# Searching crystals of four elements for a given formation energy

Problem: 11 crystals of four elements are candidates for a formation energy of −0.46 eV/atom, within 0.08 eV/atom. We calculate them one by one with PBE in VASP 6.6.1. Below, mean nearest-neighbour distance for each candidate, taken from earlier calculations.

```
candidate	structure	mean nearest-neighbour distance (Å)
Al2Ga2AsP3	Amm2	2.3939
ScAl2GaN4	Cm	1.9342
LuYAl2O6	Pmma	1.9648
NiAg2PtMo4	Pmm2	2.7055
CaSnPN	R3m	2.5038
TmFe2SiGe	I4mm	2.4486
LiFeSnO4	I-4m2	2.0464
Ca2CuSbO4	P4/mmm	2.1982
YTaPb2O6	Amm2	2.0678
HfReTe2S2	Imm2	2.5471
ScAg3Cl4F2	I4/mmm	2.3438
```

Earlier results for crystals of four elements show that a larger mean nearest-neighbour distance mostly goes with a higher formation energy. This guides the choice.

The first candidate is Ca2CuSbO4, with a formation energy of −1.69 eV/atom.

The result is below the target, so we move to a larger mean nearest-neighbour distance and take CaSnPN, at 2.5038 Å. Result: −0.28 eV/atom.

The last two results, on a straight line, meet the target at a mean nearest-neighbour distance of about 2.4648 Å. Nearest among those left: TmFe2SiGe, 2.4486 Å, giving −0.49 eV/atom.

This is the one looked for. It agrees with −0.46 eV/atom within the tolerance.